We want the thickness of a film with (010) faces at which the mean nearest-neighbour distance of KCSN (Pbcm) comes to 1.714 Å, give or take 0.002 Å, and we are finding it with r2SCAN in VASP. Only 6.6, 9.9, 13.1 and 16.4 Å are open to us as settings for the runs.

At 16.4 Å, the starting point, the result is 1.720 Å. A value that is too high from the very end of the range narrows things down to one side. Our next run therefore used 9.9 Å, and it returned 1.706 Å. The target lies between the results at 9.9 Å and 16.4 Å, so we went to 13.1 Å, in between. It gives 1.714 Å. This meets the target of 1.714 Å within the tolerance, and the search is finished.